**A search among crystals that contain tin for a chosen Young's modulus**

The question was which of 9 crystals that contain tin had a Young's modulus of 70 GPa, within 2 GPa. The Young's modulus was calculated for one candidate at a time with WC in SIESTA. Values of the formation energy for all candidates came from earlier calculations and are shown below.

| candidate | formation energy (eV/atom) |
|---|---|
| LiPdSn2 (Heusler) | −0.3991 |
| AuSn (NiAs type) | −0.1257 |
| CuPtSn2 (P-3m1) | −0.2733 |
| ZnSnS2 (R-3m) | −0.6246 |
| GeSn (P-3m1) | 0.1192 |
| CuSn4 (Ccce) | 0.0071 |
| Al3Sn (Cmmm) | 0.1564 |
| Sr3SnO (Pm-3m) | −1.7531 |
| Sn2SeO3 (R-3m) | −1.2435 |

In selecting candidates, I relied on the trend found earlier for crystals that contain tin: those with a higher formation energy mostly showed a lower Young's modulus. For the first candidate, CuPtSn2, the calculation gave a Young's modulus of 95 GPa. This was too high, so a crystal with a higher formation energy was tried next: Al3Sn, with a formation energy of 0.1564 eV/atom. It gave 26 GPa. A straight line through the last two results gave about −0.1176 eV/atom for the formation energy at the target. The candidate left closest to this was AuSn, at −0.1257 eV/atom, and it gave 48 GPa. No candidate was found to meet the requirement. From the computed values and the search rule, the formation energy of the wanted crystal was expected to lie between −0.2733 eV/atom and −0.1257 eV/atom. None of the candidates not yet calculated fell there. The best result remained 48 GPa, obtained for AuSn, after three runs in total.